Which of 12 crystals that contain aluminium reaches a Debye temperature of 442 K, within 10 K? MACE-MPA-0 calculations in MACE 0.3.16 test one candidate at a time. From earlier calculations, the candidates have the following volumes per atom:

```
candidate    structure  volume per atom (Å³)
AlIn3SbAsP2         Cm                 27.83
Zn4AlInO7     P6_3/mmc                 12.02
Zn2AlAgTe4       I-42m                 30.72
AlGa3In4P8        P3m1                 23.71
YSc2AlO6         P-6m2                 12.65
Al3InSb2As2       Amm2                 27.86
AlIn3SbAs3         R3m                 29.53
Mn2AlGa2          Cmmm                 14.21
YScAl2N4            Pm                 13.12
ThAl2Pt           Cmcm                 20.22
Al2Ga5As5P2        R3m                 22.77
AlRuBi2O6           R3                 12.22
```

For crystals that contain aluminium, earlier results suggest that the Debye temperature is mostly lower where the volume per atom is larger, so the choice follows the volume per atom.

1. The search starts with Mn2AlGa2, which gives 333 K.
2. The result is too low. Next comes Zn4AlInO7, whose volume per atom is smaller (12.02 Å³). It gives 442 K.

With this result the search has found its crystal, after two runs.